**Screening crystals that contain lead by elastic constant C12**

To find which of 12 crystals that contain lead reaches an elastic constant C12 of 60 GPa (within 4 GPa), I calculated candidates one after the other using MACE-MPA-0 in MACE. For each candidate, the formation energy is known from previous calculations:

| candidate | structure | formation energy (eV/atom) |
|---|---|---|
| ZrTaPb2O6 | Fm-3m | -2.403 |
| CdPb2S3 | P-3m1 | -0.523 |
| SrPb3 | Cu3Au type | -0.347 |
| SrRu2PbO6 | Fm-3m | -1.458 |
| CuPbS2 | P4/mmm | -0.045 |
| TaPb2BiO6 | R-3 | -1.900 |
| CsPbBr3 | cubic perovskite | -1.458 |
| Sc2SnPbO6 | R-3 | -2.508 |
| SiPbC2 | P3m1 | 0.791 |
| LiPb2BiO6 | R3 | -1.244 |
| Y2InPb5 | I4/mmm | -0.308 |
| SnPb3Te3S | P4/mmm | -0.374 |

The guide here was a trend from earlier results for crystals that contain lead, in which a higher formation energy mostly comes with a lower elastic constant C12.

Y2InPb5 came first and gave 30 GPa. Too low, so I picked LiPb2BiO6, whose formation energy of -1.244 eV/atom is lower. Its result was 62 GPa. That puts it within the tolerance, so I stopped the search with this crystal.